Adjustment of pressure to meet a lattice parameter c specification for MnFeNi3Pd3 (Pmmm)

Question: at which pressure does the lattice parameter c of MnFeNi3Pd3 (Pmmm) reach 7.3730 Å, within 0.0030 Å? Calculations with PBEsol in the unnamed plane-wave code are used to answer it. Only the following settings can be checked: 0, 1.5, 3 and 4.5 GPa.

First, at 1.5 GPa: 7.3986 Å. At this stage the value is too high. Given that pressure usually shortens the lattice parameters, 4.5 GPa is the setting to try. It returns 7.3668 Å. Next, 3 GPa, between 1.5 GPa and 4.5 GPa, where the target must lie. It returns 7.3824 Å. No available setting meets the target. Neighbours 3 GPa and 4.5 GPa bracket 7.3730 Å, yet both miss the tolerance. Closest: 4.5 GPa, at 7.3668 Å. Linear interpolation puts the target at about 3.9 GPa.